### A crystal with a given volume per atom among crystals that contain titanium

Search over 15 crystals that contain titanium for a volume per atom of 15.0 Å³ within 0.4 Å³. Method: optB88-vdW in CP2K 2026.2, one candidate per run. The mean atomic mass, already known, is listed for each candidate:

```
candidate,mean atomic mass (u)
TiTa2MoS8 (Pmm2),63.52
HfTiO4 (R-3m),48.39
Ti2TaVSi4 (Pmm2),55.00
Ti3GeO8 (P2/m),28.69
HfTiWSi6 (P2),64.30
TiPd (R-3m),77.14
Ti2TaNbC4 (P4/mmm),52.20
TiNb2N3 (P-3m1),45.95
TiBr2F2 (Cmmm),49.13
HfTi3Ge2 (I4mm),77.89
TiMo (R-3m),71.91
Ti2NbMoC4 (R3m),41.58
TiZnO3 (R-3),32.25
TiNbAlC (P-3m1),44.94
TiGeO3 (P4mm),33.70
```

Guide: for crystals that contain titanium, earlier results show a larger volume per atom mostly where the mean atomic mass is higher.

Start with TiPd: 15.8 Å³. Above the target, so a lower mean atomic mass is needed: TiMo, at 71.91 u, gives 16.2 Å³. The result for TiMo moved away from the target, against the rule of thumb, so mean atomic mass is not all that counts. The search continues. To come down, the search turns to a lower mean atomic mass: TiTa2MoS8 (mean atomic mass 63.52 u) yields 19.2 Å³. Against the rule of thumb, TiTa2MoS8 lands further from the target. Mean atomic mass alone does not decide, and the search goes on. To come down, the search turns to a lower mean atomic mass: HfTiO4 (mean atomic mass 48.39 u) yields 10.0 Å³. A straight line through the last two results puts the target at a mean atomic mass of about 56.61 u. Nearest among those left is Ti2TaVSi4 (55.00 u), which gives 14.8 Å³. This is the crystal sought. The search took five runs.